## Which of the crystals of space group P-43m has the wanted band gap?

Here the question was which of 13 crystals of space group P-43m reaches a band gap of 1.66 eV, to within 0.10 eV. The candidates were done one after another with PBE in FLEUR MaX-R8.1. For the crystal structures, a relaxation with another method, PBEsol, was done first.

The mean atomic mass of every candidate was known beforehand. Here it is:

| candidate | mean atomic mass (u) |
|---|---|
| TaCu3S4 | 62.5 |
| Al3BN4 | 18.5 |
| TaCu3Se4 | 85.9 |
| Be4Te3Se | 62.2 |
| Ga3AlN4 | 36.5 |
| HfTlCu3Se4 | 98.8 |
| Ga4Sb3As | 89.9 |
| Mg4Se3S | 45.8 |
| Cu4Br3Cl | 66.2 |
| Ag4SO | 79.9 |
| TaCu3Te4 | 110.2 |
| SrLiIn3P4 | 62.5 |
| Hf3SnO8 | 65.2 |

Earlier results for crystals of space group P-43m show that those with a higher mean atomic mass mostly have a smaller band gap. That gives a sensible way to choose which candidate to try.

The search begins with Be4Te3Se. Its band gap is 1.94 eV.

The result is above the target. I therefore moved to a crystal with a higher mean atomic mass, namely Hf3SnO8 (65.2 u), which gives 4.00 eV.

The result for Hf3SnO8 moved away from the target, against the rule of thumb, so the mean atomic mass is not all that counts. The search goes on. Since the value is too high, the next choice is TaCu3Te4, whose mean atomic mass is higher at 110.2 u. The result is 1.08 eV.

From a linear estimate based on the last two results, a mean atomic mass of about 101.3 u is needed. Among the remaining crystals HfTlCu3Se4, at 98.8 u, is nearest to that. It gives 1.68 eV.

This is close enough to the target of 1.66 eV, so the search ends here, after four runs.